## Matching a target minimum direct gap within crystals of two elements

To find which of 13 crystals of two elements has a minimum direct gap of 2.4 eV within 0.3 eV, candidates are calculated one at a time with B3PW91 in VASP. The crystal structures had been relaxed with r2SCAN before these calculations.

Below, each candidate is listed with its mean atomic mass, which is known beforehand.

```
candidate  structure  mean atomic mass (u)
BAs             R-3m                    43
Ga2S3           Imm2                    47
CaCl2           Pnnm                    37
CaF2            Pnnm                    26
CaF2          rutile                    26
TiO2            Pbca                    27
CaCl2       fluorite                    37
CaCl2         rutile                    37
BP              R-3m                    21
Ga2Te3          Imm2                   104
CaF2            Pnma                    26
CdS         wurtzite                    72
ZnS           P6_3mc                    49
```

Earlier results for crystals of two elements show that those with a higher mean atomic mass mostly have a smaller minimum direct gap. This guides the choice of the next candidate.

1. The search starts with CaCl2 (rutile), whose minimum direct gap comes out as 7.3 eV.
2. That is too high, so a crystal with a higher mean atomic mass comes next: CdS, whose mean atomic mass is 72 u. It gives 2.5 eV.

That matches the target of 2.4 eV, and the search stops with this crystal.